Among 15 crystals of space group P-6m2, one with a density of 3.3 g/cm³, within 0.4 g/cm³, is sought. The density is obtained with PBE in Quantum ESPRESSO 7.5, one candidate per run.

The mean atomic mass is already known for every candidate and is listed below.

| candidate | mean atomic mass (u) |
|---|---|
| MgNi4Si | 47.86 |
| Co2CuAg | 72.32 |
| Ni2CuMo | 69.22 |
| HfNbN2 | 74.85 |
| GaInBi2O6 | 69.85 |
| AlCo3 | 50.95 |
| Ca4MnS5 | 37.55 |
| Zr6AlSiC4 | 54.20 |
| Ga3InN4 | 47.50 |
| Ca3TiAs2C | 47.14 |
| Li6CO | 8.71 |
| Sc2BeP2Te | 48.08 |
| Ti2CN | 30.44 |
| Cu6PtRh | 84.91 |
| Fe3Cu3Sn2 | 74.45 |

The choice is guided by earlier results for crystals of space group P-6m2: a higher density is mostly found where the mean atomic mass is higher.

For the first candidate, Ca4MnS5, the density comes out as 2.3 g/cm³. Since the value is below the target, a crystal with a higher mean atomic mass is chosen next. This is Ca3TiAs2C (47.14 u), which gives 3.4 g/cm³. With this result the target of 3.3 g/cm³ is met, and the search stops after two runs.